Adjusting strain along [1-100] under uniaxial stress to reach a target mean nearest-neighbour distance in LaScAlBiO6 (R3)

Goal: find the strain along [1-100] under uniaxial stress at which the mean nearest-neighbour distance of LaScAlBiO6 (R3) equals 2.0465 Å to within 0.0020 Å. Method: PBE calculations in VASP. For this question, the set of allowed settings is fixed: -3.6, -2.4, -1.2 and 0 %.

The first run, at -2.4 %, gives 2.0352 Å. The next run uses -1.2 % and gives 2.0430 Å. This choice follows from two facts: the value so far is too low, and stretching a crystal usually moves its atoms apart. The last step went the right way but not far enough. The next run is further on, at 0 %. It gives 2.0514 Å. Settings -1.2 % and 0 % bracket the target of 2.0465 Å, yet both results lie outside the tolerance, and no setting exists between them. The best available result is therefore 2.0430 Å, obtained with -1.2 %. Drawing a straight line between the two results gives about -0.7 % as the point where the target would be reached.